**Target density search across crystals of space group R-3m**

Which of 12 crystals of space group R-3m reaches a density of 4.2 g/cm³, within 0.3 g/cm³? We compute candidates one by one using PET-MAD-S 1.6 in UPET.

Each candidate comes with a known mean atomic mass, as follows:

| candidate | mean atomic mass (u) |
|---|---|
| MgZn4GaOs2 | 92.0 |
| KYS2 | 48.0 |
| Zr2V2C3N | 41.8 |
| HgCdTe2 | 142.1 |
| CuBiH4 | 46.1 |
| Pd3Pb2As | 134.8 |
| NaCoO2 | 28.5 |
| Al4Br7 | 60.7 |
| Zr3NbC4 | 51.8 |
| GaInSb2 | 107.0 |
| Li4InCuSn2 | 55.4 |
| Li3Al2 | 15.0 |

Within crystals of space group R-3m, earlier results show that a higher mean atomic mass mostly means a higher density. The search relies on this rule for these crystals only.

We start with Li3Al2 and get 1.5 g/cm³.

Below target, so a higher mean atomic mass is next: Zr3NbC4 (51.8 u) gives 6.8 g/cm³.

We fit a straight line to the last two results and find a mean atomic mass of about 33.7 u. Among the rest, NaCoO2 (28.5 u) is nearest. It gives 5.1 g/cm³.

The search ends with no match after three runs. Judging by the results and the guiding rule, the wanted mean atomic mass lies between 15.0 u and 28.5 u, but the untried candidates offer nothing there. The best result remains 5.1 g/cm³ for NaCoO2.